The task is to find, among 10 sheets that contain molybdenum, one with an ionisation energy of 5.0 eV within 0.1 eV. The ionisation energy is calculated with rev-vdW-DF2 in Quantum ESPRESSO, candidate by candidate. Earlier calculations have already provided the mean nearest-neighbour distance of every candidate:

```
candidate                           form  mean nearest-neighbour distance (Å)
MoO3                            2 layers                               1.7672
MoTe2                           3 layers                               2.7287
MoS2                            2 layers                               2.4089
MoSe2      turned 180°, Se over a hollow                               2.5363
WMoS4                           2 layers                               2.4117
WMoSe4                          2 layers                               2.5384
MoTeSe                      single layer                               2.6100
MoBr2O2                     single layer                               2.0372
Mo2Te3Se                        2 layers                               2.6392
WMoTe4                          2 layers                               2.7382
```

Earlier results for sheets that contain molybdenum show that those with a larger mean nearest-neighbour distance mostly have a lower ionisation energy. This guides the choice.

1. Run 1, MoS2: 5.7 eV.
2. Above target. The next candidate, MoTeSe, has a larger mean nearest-neighbour distance of 2.6100 Å and gives 5.2 eV.
3. A straight line through the last two results meets the target at a mean nearest-neighbour distance of about 2.6904 Å, so we calculate MoTe2, the nearest remaining at 2.7287 Å, and get 4.9 eV.

This is the crystal that was looked for, and the search ends.